The search concerns PtS2 (single layer) and asks which biaxial strain in its plane brings its mean nearest-neighbour distance to 2.4171 Å, within 0.0020 Å. The answer is obtained from PBE calculations in CP2K 2026.2. Calculations are available only at 0, +1, +2 and +4 %.

The first run, at 0 %, gives 2.4079 Å. The value obtained so far is too low. Since stretching a crystal usually moves its atoms apart, the next setting is +2 %, which gives 2.4244 Å. The last two results, joined by a straight line, point to about +1.1 %. The nearest available setting is used, at +1 %, and gives 2.4159 Å. With this result inside the tolerance, the search is complete after three runs.